This search concerns Al3InAs2P2 (Pmm2). We want its density to come to 3.49 g/cm³, within 0.01 g/cm³, by choosing the biaxial strain in the (010) plane. Each setting is calculated with MACE-MPA-0 in MACE. The calculations can be done only at -1.5, 0, +1.5 and +3 %.

At 0 %, the first run gives 3.63 g/cm³.

The result so far is too high. We know that stretching a crystal usually lowers its density. So the next run uses +3 %. It gives 3.49 g/cm³.

The value lies within the tolerance. We stop after two runs.